Target: a minimum direct gap of 3.319 eV, within 0.100 eV, among 11 films with (100) faces. Method: LDA in CP2K, one candidate per run. Earlier calculations give the mean nearest-neighbour distance for every candidate, as the following table shows.

\begin{tabular}{lrrr}
\hline
candidate & crystal structure & film & mean nearest-neighbour distance (Å) \\
\hline
B3AsN2(100) & Imm2 & 4.3 Å & 1.59 \\
KLaTi2O6(100) & I-42m & 10.9 Å & 1.98 \\
Si2Ge2SnC(100) & Imm2 & 3.8 Å & 2.01 \\
ScBSe3(100) & I-4m2 & 3.6 Å & 2.13 \\
AlGa4Sb5(100) & Imm2 & 4.3 Å & 2.58 \\
Sc2GeTe4(100) & I-4m2 & 8.7 Å & 2.76 \\
RbC2N3(100) & – & 9 Å, N at the surface & 1.48 \\
AlGaO3(100) & C2/m & 11.8 Å & 1.79 \\
GaInSeS(100) & Pmn2\_1 & 3.9 Å & 2.45 \\
ZrO2(100) & P4\_2/nmc & 5.4 Å & 2.06 \\
BSbO4(100) & I-4 & 4.8 Å & 1.50 \\
\hline
\end{tabular}

The choice of candidates is guided by a trend seen in earlier results for films with (100) faces: where the mean nearest-neighbour distance is larger, the minimum direct gap is mostly smaller. Candidate 1 is KLaTi2O6(100), giving 2.381 eV. Because the last result falls short of the target, B3AsN2(100) is taken next for its smaller mean nearest-neighbour distance of 1.59 Å. Its result is 0.521 eV. B3AsN2(100) takes the value further from the target, not closer, which shows that the mean nearest-neighbour distance is only part of the picture. The search carries on. Since the value is too low, the next crystal should have a smaller mean nearest-neighbour distance. The choice is RbC2N3(100), at 1.48 Å, and it yields 4.340 eV. Assuming a linear relation through the last two results, the target corresponds to a mean nearest-neighbour distance of about 1.51 Å. The remaining candidate closest to this is BSbO4(100), with a mean nearest-neighbour distance of 1.50 Å, and it yields 3.307 eV. The deviation is within the tolerance. The crystal sought has therefore been found after four runs.